## Finding a crystal with a target band gap among crystals of space group R-3m

We want to find, among 8 crystals of space group R-3m, one with a band gap of 1.6 eV (within 0.1 eV). Each candidate is calculated in turn using mBEEF in VASP. All structures used here come from an earlier relaxation with HSE06.

Each candidate's mean atomic mass is known beforehand and shown below.

```json
[
  {"candidate": "YCuS2", "mean atomic mass (u)": 54},
  {"candidate": "ScCuS2", "mean atomic mass (u)": 43},
  {"candidate": "GaAgO2", "mean atomic mass (u)": 52},
  {"candidate": "GaCuS2", "mean atomic mass (u)": 49},
  {"candidate": "InAgO2", "mean atomic mass (u)": 64},
  {"candidate": "AlCuS2", "mean atomic mass (u)": 39},
  {"candidate": "YCuO2", "mean atomic mass (u)": 46},
  {"candidate": "CuInS2", "mean atomic mass (u)": 61}
]
```

To choose the next candidate, it helps that for crystals of space group R-3m a higher mean atomic mass has mostly gone with a smaller band gap in earlier results. The first candidate, YCuO2, gives 3.1 eV. The value is above the target. A crystal with a higher mean atomic mass is needed, so I took CuInS2 (mean atomic mass of 61 u), and it gives 1.6 eV. With this result the crystal counts as a match for 1.6 eV, and no further candidates need to be checked.